This section seeks the share of Ga replaced by Al for which GaInN2 (P3m1) attains a density of 5.96 g/cm³, allowing a deviation of 0.05 g/cm³. The density is calculated with PBE using CP2K 2026.2. Runs were possible at 0, 33.3, 66.7 and 100 % only, and the discussion below is confined to these settings.

As a starting point, the calculation at 0 % gives 6.26 g/cm³. An extreme setting was chosen for the first run, and the result exceeds the target. Consequently the search is confined to one side of the range. The next run, at 66.7 %, returns 5.62 g/cm³. From the last two runs, a linear estimate gives about 31 %. Of the available settings, 33.3 % lies closest, and it yields 5.95 g/cm³. This lies within the tolerance, and the search therefore ends after three runs.